Adjustment of the strain along [0001] under uniaxial stress for a chosen volume per atom of MgZnSeS (P3m1)

The question here is at which strain along [0001] under uniaxial stress the volume per atom of MgZnSeS (P3m1) reaches 22.419 Å³, within 0.010 Å³. I answered it with PBEsol calculations in VASP. Only a fixed set of settings could be run, namely -0.8, 0, +0.8 and +1.6 %.

The first run, at +1.6 %, gave 22.651 Å³. The last result was too high, and because stretching a crystal usually gives it more volume, the following run used +0.8 %. It returned 22.570 Å³. A linear estimate from the last two results puts the target near -0.69 %. I used the closest available setting, -0.8 %, which gave 22.420 Å³. Since this value lies within the tolerance, no further runs were needed, and the search took three runs in total.